### Mean nearest-neighbour distance of GaInTe2 (P2/m) as a function of share of Te replaced by Se

Which share of Te replaced by Se brings the mean nearest-neighbour distance of GaInTe2 (P2/m) to 3.027 Å, within 0.010 Å? SevenNet-l3i5 calculations in SevenNet 0.13.0 are made at several settings to find out. The available settings are limited to 0, 16.7, 50, 83.3 and 100 %.

The run at 16.7 % comes first and gives 2.949 Å. With the result too low and only one run so far, a second is made at 0 %: 3.026 Å. This is within the tolerance. The search ends after two runs.